### Finding the biaxial strain in the (001) plane that gives Zn2Cd2TeSe3 (Cm) a chosen minimum direct gap

We look for the biaxial strain in the (001) plane at which Zn2Cd2TeSe3 (Cm) has a minimum direct gap of 1.10 eV. A result within 0.01 eV of this counts as a match. All runs use HSE06@PBE in GPAW 26.7.0. The crystal structures used here were relaxed beforehand with a different method, r2SCAN. The settings available to us are limited to -4.5, -3, -1.5 and 0 %, so the search has to stay within these values.

We begin at -1.5 %. This first run gives 1.05 eV. The result is lower than we want, but one run cannot tell us the direction to take. We therefore make a second run at -4.5 %, which gives 0.88 eV. A linear estimate from the last two runs puts the target at about -0.6 %. The nearest setting we can use is 0 %, which gives 1.10 eV. This is within the tolerance, so we stop. In total the search needed three runs.